**Searching among point defects in crystals that contain zinc for a wanted maximum gap near the Fermi level**

Out of 10 point defects in crystals that contain zinc, we look for a crystal whose maximum gap near the Fermi level comes to 0.89 eV, allowing 0.02 eV. Its maximum gap near the Fermi level is computed candidate by candidate with PBEsol in CP2K. The distance to the site's neighbours of every candidate is already known from earlier calculations, as the following table shows.

```json
[
  {"candidate": "MgZnO2", "crystal structure": "P-4m2", "defect": "25% In, +2% biaxial strain in the (001) plane", "mean distance to neighbours (Å)": 2.12},
  {"candidate": "ZnCdSeS", "crystal structure": "R3m", "defect": "Al-doped, cell of 32 atoms", "mean distance to neighbours (Å)": 2.36},
  {"candidate": "Zn2TeSe", "crystal structure": "P-4m2", "defect": "12.5% Sb", "mean distance to neighbours (Å)": 2.58},
  {"candidate": "Sr2ZnCu2S2O2", "crystal structure": "I4/mmm", "defect": "10% Cl", "mean distance to neighbours (Å)": 3.00},
  {"candidate": "Zn2CdSe3", "crystal structure": "P3m1", "defect": "In-doped, cell of 24 atoms", "mean distance to neighbours (Å)": 2.67},
  {"candidate": "ZnTe", "crystal structure": "zinc blende", "defect": "3.7% Cl", "mean distance to neighbours (Å)": 2.65},
  {"candidate": "NaZnAs", "crystal structure": "P4/nmm", "defect": "25% Te, +2.25% biaxial strain in the (001) plane", "mean distance to neighbours (Å)": 2.82},
  {"candidate": "Ba3ZnN2O", "crystal structure": "P4/mmm", "defect": "P-doped, cell of 28 atoms", "mean distance to neighbours (Å)": 2.12},
  {"candidate": "ZnSnP2", "crystal structure": "I-42d", "defect": "B-doped, cell of 40 atoms", "mean distance to neighbours (Å)": 2.05},
  {"candidate": "ZnCdTe2", "crystal structure": "P-4m2", "defect": "Sb-doped, cell of 32 atoms", "mean distance to neighbours (Å)": 3.01}
]
```

In earlier results for point defects in crystals that contain zinc, a larger distance to the site's neighbours has mostly been accompanied by a smaller maximum gap near the Fermi level. We use this trend to decide which of the candidates to examine.

The search begins with P-doped Ba3ZnN2O, which yields 0.73 eV. That result is too low, so a crystal with a smaller distance to the site's neighbours comes next: B-doped ZnSnP2, whose distance to the site's neighbours is 2.05 Å. It gives 0.89 eV. With that, the search is over, since this crystal matches the target within the tolerance after two runs.